**Search for the share of Zn replaced by Mg that sets the lattice parameter c of Zn3CdSe2S2 (Cmm2)**

This section searches for the share of Zn replaced by Mg that gives Zn3CdSe2S2 (Cmm2) a lattice parameter c of 5.76 Å, with a tolerance of 0.02 Å. All runs use PBEsol, as implemented in Quantum ESPRESSO. Calculations are available only at 0, 33.3, 66.7 and 100 %.

The first run, at 100 %, gives 5.83 Å. The value from the first run, at the end of the range, is too high. The search therefore continues on the one remaining side with 66.7 %, which yields 5.72 Å. The search ends without a match. Settings 66.7 % and 100 % are neighbours and bracket 5.76 Å, yet both results fall outside the tolerance. The nearest result is 5.72 Å, from 66.7 %, and a straight line between the two gives the target at roughly 79 %.